The aim was to find the strain along [110] under uniaxial stress at which the uniaxial stress of CaC2 (I4/mmm) reached -1.46 GPa, within 0.30 GPa. Each run was a PET-OMat-S calculation in UPET 0.3.1. The settings open to the runs were limited to -3, -1.5, +1.5 and +3 %.

At +3 %, the first result was 2.29 GPa. At this point the result was too high. It is known that more stretching needs more tensile stress, so the search moved to -1.5 %. This gave -1.40 GPa. The result matched the target of -1.46 GPa within the tolerance, and no further runs were made.